Using PBEsol in SIESTA, we look through 12 films with (11-20) faces one by one for an electron affinity of 4.501 eV, within 0.080 eV. Structures were not relaxed in these runs but taken from a prior relaxation with PBE.

The table below lists the band gap for each candidate, taken from earlier calculations.

```
candidate          crystal structure   film  band gap (eV)
MgScGaO4(11-20)                  R3m  5.0 Å          3.030
SnPb4Se3S2(11-20)               R-3m  4.3 Å          1.442
Ga2In3AsP4(11-20)                R3m  8.2 Å          1.310
Cs2PtI3Cl3(11-20)                R3m  4.0 Å          1.472
CsMgCl3(11-20)              P6_3/mmc  7.5 Å          5.246
MgZnO2(11-20)                    R3m  9.8 Å          1.910
ZrSiC2(11-20)                    R3m  9.9 Å          0.736
Si6GeC(11-20)                   P3m1  9.2 Å          0.388
AuGe2SbTe5(11-20)               P3m1  8.6 Å          0.331
SiSnC2(11-20)                   P3m1  6.7 Å          0.724
Al5As4P(11-20)                   R3m  6.0 Å          0.257
CdS(11-20)                  wurtzite  4.2 Å          2.577
```

Among films with (11-20) faces, a larger band gap has mostly gone with a smaller electron affinity in earlier results. We use this to choose the next candidate.

For CdS(11-20), the first candidate, the calculated electron affinity is 3.665 eV. Since the value is too low, a crystal with a smaller band gap comes next. That is SnPb4Se3S2(11-20), at 1.442 eV, and it yields 3.149 eV. Against the rule of thumb, SnPb4Se3S2(11-20) ends up further from the target. The band gap is therefore only part of the picture, and the search continues. Since the value is too low, a crystal with a smaller band gap comes next. That is Al5As4P(11-20), at 0.257 eV, and it yields 5.014 eV. The linear estimate from the last two results is a band gap of about 0.583 eV. The closest remaining candidate is SiSnC2(11-20), at 0.724 eV, which gives 4.271 eV. The result is too low. Choosing a smaller band gap, we take Si6GeC(11-20), whose band gap is 0.388 eV, and get 4.460 eV. This crystal is the one sought, which ends the search after five runs.